### A search over films that contain copper for a chosen surface energy

In this exercise we look among 10 films that contain copper for one with a surface energy of 0.22 J/m², within 0.05 J/m². The surface energy is calculated for one candidate at a time with PET-OMat-S+D3(BJ) in UPET 0.3.1. From earlier calculations we know the mean nearest-neighbour distance of each candidate, and these values are collected in the table that follows.

| candidate | crystal structure | film | mean nearest-neighbour distance (Å) |
|---|---|---|---|
| AlGaCu2O4(11-20) | P-3m1 | 4.4 Å | 1.8259 |
| CuInS2(110) | I-42d | 5.8 Å | 2.2897 |
| Zn2CuAs2O8(001) | P-1 | 18.8 Å | 1.7728 |
| CuCl(110) | zinc blende | 7.5 Å | 2.2242 |
| InCuSe2(110) | I-42d | 8.3 Å | 2.4211 |
| AlCuTe2(110) | I-42d | 8.5 Å | 2.5503 |
| Cu2O(111) | Pn-3m | 12.4 Å | 1.8354 |
| InCuO2(10-10) | R-3m | 3.8 Å | 1.8771 |
| CuAuI2(11-20) | P3m1 | 4.4 Å | 2.5534 |
| In2CuAuO4(010) | C2/m | 8.3 Å | 1.9874 |

We can guide the search with a trend seen in earlier results for films that contain copper: where the mean nearest-neighbour distance is larger, the surface energy is mostly lower. Our first choice is Cu2O(111). Its surface energy is 1.20 J/m². Too high. A crystal with a larger mean nearest-neighbour distance should bring us closer, so we try InCuSe2(110) with 2.4211 Å, which gives 0.56 J/m². Because the value is above the target, we look for a larger mean nearest-neighbour distance and take CuAuI2(11-20) (2.5534 Å). Its result is 0.22 J/m². This crystal is therefore the one we were looking for, and the search ends here.